## Finding a crystal with a set volume per atom among crystals of space group Pm-3m

I have 14 crystals of space group Pm-3m to choose from, and I want one with a volume per atom of 18.9 Å³ within 0.9 Å³. I compute the volume per atom for one candidate at a time, with PBE in VASP 6.6.1. The candidates are listed below with their known values of mean atomic mass.

| candidate | mean atomic mass (u) |
|---|---|
| Yb | 173.1 |
| TiB6 | 16.1 |
| PdPt3Ru | 158.5 |
| Hf5C3 | 116.1 |
| Ti3PdSi | 55.6 |
| W2Ge3 | 117.1 |
| RbPd3As | 95.9 |
| YB7 | 20.6 |
| Si4P | 28.7 |
| Y3Be2 | 56.9 |
| Pb4Te3Se | 161.3 |
| GaAl3As4 | 56.3 |
| Cs3Ge2S3 | 80.0 |
| Be7Te | 23.8 |

Earlier results for crystals of space group Pm-3m show that those with a higher mean atomic mass mostly have a larger volume per atom, and I used this to guide my choice.

1. Starting with W2Ge3, I get 22.2 Å³ for the volume per atom.
2. Above target, so the next candidate is RbPd3As, with a lower mean atomic mass of 95.9 u. It gives 23.1 Å³.
3. For RbPd3As the value moved the wrong way, contrary to what the rule of thumb suggests. So the mean atomic mass does not decide everything, and I carry on. Since the result is too high, I moved to Cs3Ge2S3, whose mean atomic mass is lower at 80.0 u. The result is 35.8 Å³.
4. The rule of thumb failed for Cs3Ge2S3, whose result moved away from the target. The mean atomic mass alone does not settle it, so the search continues. Since the result is too high, I moved to TiB6, whose mean atomic mass is lower at 16.1 u. The result is 9.5 Å³.
5. Drawing a straight line through the two latest results suggests a mean atomic mass of roughly 38.9 u. The closest remaining crystal is Si4P, at 28.7 u, which yields 19.5 Å³.

That result, 19.5 Å³ for Si4P, is close enough to 18.9 Å³, and the search ends here after five runs.